## Adjustment of pressure toward a set lattice parameter c for MgH2 (rutile)

At which pressure does the lattice parameter c of MgH2 (rutile) come to 3.0376 Å, within 0.0040 Å? This was answered with rev-vdW-DF2 calculations in CP2K. Runs were possible only at 0, 2.5, 5 and 7.5 GPa.

The first run, at 0 GPa, gave 3.0659 Å. The last value came out too high. As pressure usually shortens the lattice parameters, the appropriate side was clear, and 5 GPa produced 3.0091 Å.

A straight line through the last two runs reached the target at about 2.5 GPa. The nearest available setting, 2.5 GPa, gave 3.0360 Å. This was within the tolerance, and the search for 3.0376 Å ended after three runs.